**Control of strain normal to the plane in WMoS4 (P-6m2) by biaxial strain in the (0001) plane**

At which biaxial strain in the (0001) plane does the strain normal to the plane of WMoS4 (P-6m2) come to -0.66 %, within 0.09 %? Calculations with PBE+D3(BJ), performed in VASP, are used to answer this. Calculations are available only at the following settings: -3, -1.5, +1.5 and +3 %.

The search begins at +3 %, which gives -0.95 %.

The value so far is too low. Since a crystal that is stretched in a plane usually gets thinner across it, the next run uses +1.5 %, which gives -0.49 %. The target of -0.66 % lies between the results for the neighbouring settings +1.5 % and +3 %, but neither result is within the tolerance. The closest is +1.5 %, with -0.49 %. A straight line between the two results reaches the target at about +2.1 %.